There are 11 films that contain indium to choose from. The target is a band gap of 1.25 eV, with a tolerance of 0.06 eV. The candidates are calculated one after another with r2SCAN in the unnamed code. We begin with known values. The following table gives the mean nearest-neighbour distance of each candidate from earlier calculations.

```
candidate         crystal structure    film  mean nearest-neighbour distance (Å)
Ga2In3As5(100)                 Imm2   4.2 Å                                 2.48
In2BAs3(100)                   Imm2   3.9 Å                                 2.21
InPt3(311)               Cu3Au type   6.0 Å                                 2.70
ScInS2(11-20)              P6_3/mmc   9.2 Å                                 2.61
AlInSbAs(11-20)                P3m1  10.8 Å                                 2.54
Hf2In5(100)                  P4/mbm  10.2 Å                                 2.97
In3AsP2(11-20)                 P3m1   6.3 Å                                 2.55
Al2In2P3N(11-20)               P3m1   5.8 Å                                 2.25
In3SbTe2(100)                  Immm   8.6 Å                                 2.92
In5AsP4(11-20)                  R3m   8.5 Å                                 2.54
InN(10-10)                 wurtzite   9.3 Å                                 2.10
```

The choice of candidate follows earlier results. For films that contain indium, the band gap mostly falls as the mean nearest-neighbour distance rises.

The first crystal to be calculated is In2BAs3(100). It gives 1.51 eV. The value lies above the target. A crystal with a larger mean nearest-neighbour distance is therefore next. This is Al2In2P3N(11-20), at 2.25 Å. The result is 1.34 eV. This is too high. The next choice is AlInSbAs(11-20), which has a larger mean nearest-neighbour distance of 2.54 Å. Its result is 1.23 eV. This crystal meets the target. No further candidates need to be checked.